For W2MoN3 (P-6m2) we are looking for the biaxial strain in the (0001) plane that gives a strain normal to the plane of −1.3 %, with a tolerance of 0.1 %. The calculations use PBE in SIESTA. The list of possible settings is short: -2, -1, +1 and +2 %. Nothing outside that list can be run.

Starting at +1 %, we get −0.7 %.

The result is too high. It helps to recall that a crystal that is stretched in a plane usually gets thinner across it. Following that, we try +2 %, which gives −1.3 %.

That is within the tolerance of the target, so the search ends here.